Determination of the pressure that sets the band gap of H11C19 (P2_1/c)

Target: a band gap of 1.274 eV for H11C19 (P2_1/c), within 0.005 eV. Variable: pressure. Method: r2SCAN+D3(BJ) in the unnamed code. Only the settings 0, 0.5, 1 and 2 GPa are accessible to the calculations.

Starting point: 0 GPa, with a result of 1.378 eV. The first run used the outermost setting and gave a value that is too high. Only settings on one side remain, so the next run uses 1 GPa. It gives 1.320 eV. A straight line through the last two runs reaches the target at about 1.79 GPa. The nearest available setting is 2 GPa, which gives 1.275 eV. That lies within the tolerance, so no further run is needed. Total: three runs.

The table below lists all runs described above in the order in which they were carried out.

| pressure (GPa) | band gap (eV) |
|---|---|
| 0 | 1.378 |
| 1 | 1.320 |
| 2 | 1.275 |